The aim is to find, among 9 crystals of space group P3m1 that contain arsenic, one whose mean nearest-neighbour distance is 2.4724 Å to within 0.0200 Å. Each candidate is calculated in turn with PET-MAD-S 1.6, using UPET 0.3.1. Below is the mean atomic mass for all candidates, known before the search starts.

```
candidate,mean atomic mass (u)
Al5Ga3As8,59.0
Ga4Sb3As,89.9
In3AsP2,80.2
In3SbAs2,102.7
Al3AsN2,30.6
MgHg2AsP,106.3
Ga3Sb3As2N4,65.0
Al3SbAs2,58.8
Ga3SbAs2,80.1
```

To pick the next candidate, it helps that in earlier results for crystals of space group P3m1 that contain arsenic, those with a higher mean atomic mass mostly had a larger mean nearest-neighbour distance. The search begins with Ga4Sb3As. Its mean nearest-neighbour distance is 2.5792 Å. The result is too high, so the next mean atomic mass should be lower. Ga3SbAs2 has 80.1 u. It gives 2.4840 Å. With that, the crystal we were after is found, after two runs.